## HgSe (zinc blende): adjusting share of Hg replaced by Cd to reach a set Debye temperature

Runs with PBEsol in Quantum ESPRESSO search for the share of Hg replaced by Cd that brings the Debye temperature of HgSe (zinc blende) to 158 K, within 2 K. At 0, 25, 50, 75 and 100 % a run is possible, and at no other setting.

Starting at 25 % yields 152 K.

The value falls short of the target. To find the direction, a second run is made at 75 %. Result: 169 K.

Drawing a straight line through the last two results puts the target at about 43 %. The run at 50 %, the nearest setting, gives 159 K.

That is within the tolerance of the target, so the search ends.